This entry records a search among 15 crystals of space group P3m1 for a density of 8.64 g/cm³, within 0.20 g/cm³. I run SevenNet-l3i5+D3(BJ) in SevenNet for one candidate at a time.

The mean atomic mass is already known for every candidate and is listed below.

| candidate | mean atomic mass (u) |
|---|---|
| WSeS | 98 |
| Sc2InN3 | 41 |
| CaLiGaAs2 | 53 |
| W2TeSe2S | 114 |
| Ga2InN3 | 49 |
| HgPb2I6 | 153 |
| Zn2PBr | 60 |
| CuAgBr2 | 83 |
| GeC | 42 |
| CuAgI2 | 106 |
| Zn2Cd5HgSe8 | 95 |
| Al2Ga6TeSe7 | 72 |
| Mo2SeS3 | 61 |
| Ga4TeSe3 | 80 |
| CuAgCl2 | 61 |

For crystals of space group P3m1, earlier results suggest that the density is mostly higher when the mean atomic mass is higher. I pick the next candidate with this in mind.

Starting with Ga2InN3, I obtain a density of 6.35 g/cm³. That is too low, so I take a crystal with a higher mean atomic mass: WSeS, with 98 u. It gives 8.77 g/cm³. This is the crystal I was looking for.